Aim: the pressure that brings the band gap of Cs2AgBiBr6 (Fm-3m) to 1.305 eV, within 0.020 eV. Method: MS2 in VASP 6.6.1. The protocol allows runs at 0, 1.5, 3 and 6 GPa and at no other settings.

I begin with a run at 0 GPa and obtain 1.399 eV.

1.5 GPa is my second choice: the first run sat at one end of the available settings and returned a value that was too high, so the remaining options all lie on one side. The run with 1.5 GPa gives 1.297 eV.

This is close enough to 1.305 eV, so no further run is needed.

Interpolating between the runs, I would expect exactly 1.305 eV at about 1.38 GPa.